To find which of 11 crystals that contain gallium has a minimum direct gap of 1.774 eV within 0.100 eV, we run TASK calculations in VASP 6.6.1, one candidate at a time. Before these calculations, all structures were relaxed with r2SCAN. The mean atomic mass is already known for each candidate and is listed below.

```
candidate   structure  mean atomic mass (u)
AlGa5As2P4       P3m1                 54.11
AlGa4In3N8         Pm                 47.65
AlGa4N5         I-4m2                 37.59
Ga2InAs2P        P3m1                 72.51
GaB2As3          P3m1                 52.68
SrGaBO4          Pnma                 33.16
ZnGaCuSe3          Cm                 72.59
AlGa3Sb3P        Pmm2                 79.05
Al5GaN6          P3m1                 24.06
GaInAsP          Pmm2                 72.61
Ga2Se3           Imm2                 75.27
```

Earlier results for crystals that contain gallium show that those with a higher mean atomic mass mostly have a smaller minimum direct gap, which helps guide the choice here.

1. First up is GaInAsP, which gives 1.333 eV.
2. Since the result is below the target, the next candidate should have a lower mean atomic mass. We pick Ga2InAs2P (72.51 u), which gives 1.063 eV.
3. Here the trend fails: Ga2InAs2P lands further from the target, so factors other than the mean atomic mass must play a part. The search goes on. Since the result is below the target, the next candidate should have a lower mean atomic mass. We pick GaB2As3 (52.68 u), which gives 1.070 eV.
4. The value falls short, so we move to AlGa4In3N8, with a lower mean atomic mass of 47.65 u, and obtain 1.728 eV.

So this crystal is the one sought, found in four runs.